## Matching a set mean nearest-neighbour distance within crystals that contain platinum

To find which of 10 crystals that contain platinum reaches a mean nearest-neighbour distance of 2.3541 Å within 0.0100 Å, the mean nearest-neighbour distance is calculated for one candidate after another with SevenNet-l3i5 in SevenNet. The following table gives the known mean atomic mass of every candidate.

```
candidate       structure  mean atomic mass (u)
Cu2PtIr               R3m                   129
NaPt2         cubic Laves                   138
AgPt2Ir              C2/m                   173
Pt4SiGe            Pmc2_1                   147
Ni5Pt3Si5Ge3           Pm                    77
PdPtTe4              C2/m                   135
Pd2Pt              I4/mmm                   136
Pd4Pt2Si2Ge          Amm2                   105
AlAgPtRu2            I4mm                   106
FeNi4Pt2             R-3m                    97
```

Earlier results for crystals that contain platinum show that those with a higher mean atomic mass mostly have a larger mean nearest-neighbour distance. This guides the choice. First calculated: FeNi4Pt2, at 2.5294 Å. Since the value is above the target, a candidate with a lower mean atomic mass follows: Ni5Pt3Si5Ge3, at 77 u. Result: 2.3489 Å. This is the crystal sought, and the search ends.